## Matching a wanted Young's modulus among crystals of two elements

The search covers 11 crystals of two elements, looking for one with a Young's modulus of 128 GPa, within 8 GPa. Each candidate is calculated separately with PET-OMat-S in UPET 0.3.1.

Earlier calculations supply one number per candidate, the volume per atom:

<table>
<tr><th>candidate</th><th>volume per atom (Å³)</th></tr>
<tr><td>PrY (R-3m)</td><td>34.11</td></tr>
<tr><td>Ni3Au (Cu3Au type)</td><td>12.55</td></tr>
<tr><td>TiO2 (P2_1/c)</td><td>9.97</td></tr>
<tr><td>BP (zinc blende)</td><td>11.74</td></tr>
<tr><td>FeRu (CsCl type)</td><td>12.96</td></tr>
<tr><td>Cr2Al (I4/mmm)</td><td>12.86</td></tr>
<tr><td>Co5Cu (P2/m)</td><td>11.01</td></tr>
<tr><td>Ta8Co (I4/mmm)</td><td>17.39</td></tr>
<tr><td>MnAl2 (P4/mmm)</td><td>16.01</td></tr>
<tr><td>TlI (rock salt)</td><td>45.13</td></tr>
<tr><td>Si9Sn (I-4)</td><td>21.63</td></tr>
</table>

Within crystals of two elements, earlier results link a larger volume per atom to a lower Young's modulus in most cases. That link steers the choice.

Calculated first, TiO2 yields a Young's modulus of 203 GPa.

The result lies above the target. We move to a crystal with a larger volume per atom, Ta8Co (17.39 Å³), and get 135 GPa.

That is close enough to the target to end the search, after two runs, with this crystal.